The task: find the pressure at which HfTaNb2N4 (P2/m) has a lattice parameter c of 5.420 Å, give or take 0.003 Å. Each trial is a PBE calculation run in VASP. The available settings are limited to 0, 2.5, 5, 7.5 and 10 GPa.

The first run, at 0 GPa, gives 5.450 Å.
The current value is too high, and pressure usually shortens the lattice parameters. Both together point to 2.5 GPa as the next setting. Running it gives 5.433 Å.
Drawing a straight line through the last two points, we expect the target near 4.4 GPa. We run the closest setting, 5 GPa, and get 5.418 Å.
That is close enough. The setting 5 GPa gives 5.418 Å, and the target of 5.420 Å is met after three runs.